For SrCaRu2O6 (Imm2), we look for the strain along [100] under uniaxial stress at which the volume per atom comes to 11.894 Å³, allowing a deviation of 0.008 Å³. Each run uses r2SCAN in VASP. Calculations are available only at the following settings: -1.5, -0.75, 0, +0.75 and +1.5 %.

Starting at 0 %, the calculation yields 11.857 Å³. Physics tells us that stretching a crystal usually gives it more volume. With the current value too low, the search moves to +1.5 %, which gives 11.934 Å³. A straight line through the last two runs reaches the target at about +0.72 %. The nearest available setting is +0.75 %, which gives 11.896 Å³. We have reached the target of 11.894 Å³ within the tolerance, so we stop.